In this search, the setting that changes is the biaxial strain in the (0001) plane, and the goal is a density of 6.361 g/cm³ for Pt2SnS6 (P-31m), within 0.006 g/cm³. All runs use PBE+D3(BJ) in VASP. The calculations can only be carried out at a fixed set of settings, namely -2, -1, 0, +1 and +2 %.

A first calculation at −2 % yields 6.493 g/cm³. The value so far is too high. Since stretching a crystal usually lowers its density, the next setting to try is 0 %, on the side this points to. It gives 6.410 g/cm³.

A linear estimate from the last two runs puts the target near +1.2 %. The nearest setting we can use is +1 %, and it yields 6.373 g/cm³. The last step went the right way but not far enough, so the next run is at +2 %, further on. It gives 6.342 g/cm³. The search ends without a match. Between +1 % and +2 %, which sit next to each other among the available settings, the result passes through 6.361 g/cm³, but neither run lands close enough. Of the two, +1 % comes nearest, at 6.373 g/cm³. Interpolating in a straight line suggests the target would be reached at about +1.4 %.